Finding a crystal with a given maximum zone-centre phonon frequency without LO shift among crystals that contain zirconium

The candidates are 8 crystals that contain zirconium. The goal is a maximum zone-centre phonon frequency without LO shift of 625.7 cm⁻¹, within 10.0 cm⁻¹. We calculate the maximum zone-centre phonon frequency without LO shift of one candidate after another, with BLYP in SIESTA. Each candidate's mean atomic mass is known in advance. It is given below.

```
candidate,structure,mean atomic mass (u)
ZrO2,P4_2/nmc,41.1
PbZrO3,cubic perovskite,69.3
ZrRuC,P-62m,68.1
CaZrSb2,R-3m,93.7
ZrMo3N4,P2/m,54.4
CaZrP2,R-3m,48.3
ZrSiO4,Cmmm,30.6
MgZrN2,P3m1,35.9
```

The rule for crystals that contain zirconium is simple. A higher mean atomic mass mostly comes with a lower maximum zone-centre phonon frequency without LO shift. So mean atomic mass guides the search.

The first candidate is CaZrSb2. Its maximum zone-centre phonon frequency without LO shift comes out as 171.9 cm⁻¹.

The value is too low. A lower mean atomic mass should help, so we try CaZrP2 (48.3 u). It gives 316.2 cm⁻¹.

That is too low. So a crystal with a lower mean atomic mass is next: ZrSiO4, with 30.6 u. It gives 796.7 cm⁻¹.

The last two results give a straight line. The target lies at a mean atomic mass of about 36.9 u. Of the candidates left, MgZrN2 is closest (35.9 u). It gives 628.4 cm⁻¹.

This is the crystal we were looking for.